The goal is an in-plane stress of 1.8 GPa for La2TiO5 (Pnma), give or take 0.3 GPa. The question is what biaxial strain in the (010) plane gets there. We use SevenNet-0 calculations in SevenNet to find out. Runs were possible at a fixed set of settings only. These were -2, -1, +1 and +2 %.

The first run is at −2 %. It gives −3.4 GPa. It is known that more stretching needs more tensile stress. With the value too low, the search turns to +1 %. The result there is 1.6 GPa. That meets the target of 1.8 GPa, so the search is over.